Calculations with PBEsol in VASP show at which biaxial strain in the (001) plane the volume per atom of TaNbO5 (Pm) comes to 14.16 Å³, within 0.03 Å³. Only the settings 0, +1, +2 and +3 % are available for runs.

The first run, at 0 %, gives 13.77 Å³. The current result is too low. Because stretching a crystal usually gives it more volume, the search turned to +2 %, which gave 14.15 Å³. The result lies within the tolerance. No further runs are needed.